### Tuning the volume per atom of NaBiS2 (I4_1/amd) by strain along [100] under uniaxial stress

Using GPAW with LDA, the search determines the strain along [100] under uniaxial stress at which the volume per atom of NaBiS2 (I4_1/amd) equals 22.496 Å³, within a tolerance of 0.030 Å³. Calculations are limited to a fixed set of settings, namely -1.2, 0, +1.2 and +2.4 %.

A first calculation at 0 % yields 22.136 Å³.

The value obtained so far is too low. Because stretching a crystal usually gives it more volume, the search moves to +1.2 %, which gives 22.323 Å³.

A straight line through the last two runs reaches the target at about +2.3 %. The nearest available setting is +2.4 %, which gives 22.513 Å³.

This result lies within the tolerance around the target of 22.496 Å³, so the search stops here after three runs.

For reference, the runs described so far are listed below in the order in which they were performed.

| strain (%) | volume per atom (Å³) |
|---|---|
| 0 | 22.136 |
| 1.2 | 22.323 |
| 2.4 | 22.513 |